Here, 11 crystals of space group R3m are candidates for an effective electron mass of 0.117 mₑ, with a tolerance of 0.020 mₑ. Their effective electron masses are calculated singly with PBEsol, run in VASP, until one fits. Each candidate's minimum direct gap is known from earlier work of this kind and is shown in the following table.

| candidate | minimum direct gap (eV) |
|---|---|
| Al3Ga2N5 | 2.83 |
| Mg2Zn3Se4S | 1.60 |
| ZnCd3Se2S2 | 0.53 |
| Zn2PI | 0.79 |
| CdSnS2 | 1.30 |
| YAlB2N4 | 1.91 |
| KLaBrN | 2.51 |
| B5Sb4As | 0.79 |
| ScAl2GaN4 | 2.22 |
| Al5Sb4As | 0.39 |
| Al7Sb2As5 | 0.57 |

Earlier results for crystals of space group R3m show that those with a larger minimum direct gap mostly also have a larger effective electron mass, and this guides the choice among the candidates.

The first calculation, for Al7Sb2As5, yields 0.329 mₑ. Since the value is too high, the next candidate should have a smaller minimum direct gap. Al5Sb4As, with 0.39 eV, gives 0.108 mₑ. With this value close to 0.117 mₑ, the search has found its crystal after two runs.